This page records a search among 11 films that contain lanthanum for an electron affinity of 3.418 eV, with a tolerance of 0.100 eV. Each candidate is calculated in turn with PBE in the unnamed code.

Earlier calculations provide the mean nearest-neighbour distance for every candidate, shown here.

| candidate | crystal structure | film | mean nearest-neighbour distance (Å) |
|---|---|---|---|
| LaY4N5(11-20) | R-3m | 7.0 Å | 2.24 |
| NaLaO2(110) | I4_1/amd | 10.2 Å | 2.30 |
| LaGaO3(11-20) | R-3c | 8.4 Å | 2.04 |
| LaSiGe(100) | I-4m2 | 4.3 Å | 2.67 |
| Na5La3Sm2O10(110) | – | 8 Å, Sm at the surface | 2.28 |
| Na5La3Dy2O10(110) | – | 8 Å, Dy at the surface | 2.25 |
| LiLa2RuO6(010) | P2_1/c | 5.8 Å | 1.99 |
| LaClO(100) | P4/nmm | 8.3 Å | 2.55 |
| LaB5C(110) | P4mm | 5.9 Å | 1.81 |
| LaErO3(11-20) | P3m1 | 3.8 Å | 2.17 |
| La4Se3N2(100) | Pnnm | 10.8 Å | 2.59 |

For films that contain lanthanum, previous results suggest that the electron affinity is usually smaller when the mean nearest-neighbour distance is larger. This steers the search. Starting with LaB5C(110), the result is 4.417 eV. The result is too high. Choosing a larger mean nearest-neighbour distance, we take LaGaO3(11-20), whose mean nearest-neighbour distance is 2.04 Å, and get 3.491 eV. The calculation for LaGaO3(11-20) gives 3.491 eV, which meets the target, so the search ends here after two runs.